### Looking through films that contain gallium for a given ionisation energy

Using PBEsol in VASP 6.6.1, we calculate the ionisation energy of 14 films that contain gallium one at a time until one comes to 6.41 eV, within 0.06 eV.

For each candidate, the mean nearest-neighbour distance is available from previous calculations and is listed below.

<table>
<tr><th>candidate</th><th>crystal structure</th><th>film</th><th>mean nearest-neighbour distance (Å)</th></tr>
<tr><td>Al2Ga2InAs5(100)</td><td>I-4m2</td><td>6.1 Å</td><td>2.476</td></tr>
<tr><td>ScGaHgO4(11-20)</td><td>R3m</td><td>8.3 Å</td><td>1.984</td></tr>
<tr><td>Al3Ga2Sb4As(11-20)</td><td>R3m</td><td>8.6 Å</td><td>2.589</td></tr>
<tr><td>ScAl2GaO6(10-10)</td><td>P-3m1</td><td>5.4 Å</td><td>1.854</td></tr>
<tr><td>GaIn4As4P(11-20)</td><td>R3m</td><td>8.4 Å</td><td>2.536</td></tr>
<tr><td>AlGaInSb3(010)</td><td>Cm</td><td>13.3 Å</td><td>2.675</td></tr>
<tr><td>GaIn2As3(100)</td><td>Imm2</td><td>6.3 Å</td><td>2.517</td></tr>
<tr><td>AlGa2P3(11-20)</td><td>P3m1</td><td>3.9 Å</td><td>2.285</td></tr>
<tr><td>GaSb(11-20)</td><td>wurtzite</td><td>6.5 Å</td><td>2.635</td></tr>
<tr><td>AlGaIn4N6(010)</td><td>Cm</td><td>10.2 Å</td><td>1.980</td></tr>
<tr><td>GaInO3(0001)</td><td>R-3</td><td>14.1 Å</td><td>1.988</td></tr>
<tr><td>AlGa2In2P5(11-20)</td><td>R3m</td><td>6.0 Å</td><td>2.375</td></tr>
<tr><td>AlGa4As3P2(11-20)</td><td>R3m</td><td>7.9 Å</td><td>2.377</td></tr>
<tr><td>Al2Ga3Sb4As(010)</td><td>Cm</td><td>8.6 Å</td><td>2.567</td></tr>
</table>

Among films that contain gallium, a larger mean nearest-neighbour distance has mostly gone together with a lower ionisation energy in earlier results. This helps us decide which candidate to try.

The first candidate is AlGa2P3(11-20), and its ionisation energy comes out as 5.73 eV.

Since this falls short, the next candidate should have a smaller mean nearest-neighbour distance. We take AlGaIn4N6(010), with 1.980 Å, and get 5.27 eV.

The result for AlGaIn4N6(010) moved away from the target, against the rule of thumb, so the mean nearest-neighbour distance is not all that counts. We carry on with the search. To bring the result up, we choose ScAl2GaO6(10-10), whose mean nearest-neighbour distance is smaller at 1.854 Å. The calculation gives 6.44 eV.

ScAl2GaO6(10-10) meets the target with 6.44 eV, after three runs.